Using ABINIT and G0W0@LDA, we sought the strain along [001] under uniaxial stress at which the minimum direct gap of AlInAsP (Pmm2) comes to 1.56 eV, with a tolerance of 0.01 eV. All crystal structures had been relaxed with PBEsol before these calculations. We can run at -1.5, 0, +1.5 and +3 % and at no other setting.

The run at 0 % comes first and gives 1.50 eV.

That is too low, and one run does not show which way to go, so a second run follows at +1.5 %. It gives 1.42 eV.

From a straight line through the last two runs, the estimate is −1.1 %. The run at −1.5 %, nearest to it, gives 1.56 eV.

The result is within tolerance, which ends the search after three runs.